**Tuning the uniaxial stress of Sb4Te5S (Pm) by strain along [001] under uniaxial stress**

Goal: a uniaxial stress of 0.552 GPa (within 0.070 GPa) for Sb4Te5S (Pm), reached by changing the strain along [001] under uniaxial stress. Calculations were done with PET-OMat-S+D3(BJ) in UPET 0.3.1. Runs were only possible at -3, -1.5, +1.5 and +3 %.

The search began at +3 %. The result was 0.703 GPa.

Because more stretching needs more tensile stress and the last result was too high, the next setting followed directly: +1.5 %. Its run gave 0.338 GPa. Neither +1.5 % nor +3 % gave a result within the tolerance, although 0.552 GPa lay between their results and no setting exists between them. The nearer one was +3 %, at 0.703 GPa. Interpolating linearly gave roughly +2.4 % for the target.